Question: at which strain along [1-100] under uniaxial stress does the maximum zone-centre phonon frequency without LO shift of VN (WC type) reach 477.32 cm⁻¹, within 1.00 cm⁻¹? We answer this with SevenNet-l3i5 calculations in SevenNet. Only the settings 0, +1, +2 and +3 % are available for runs.

We start at 0 %. The result is 486.29 cm⁻¹.

Run one sat at the edge of the available settings. The value it gave was too high. So the search can only move one way from here. Next up is +2 %, which gives 467.46 cm⁻¹.

Drawing a straight line through the last two results gives about +1.0 %. The next run is at +1 %, the nearest option. The result is 476.98 cm⁻¹.

This matches 477.32 cm⁻¹ within the tolerance. No further runs are needed.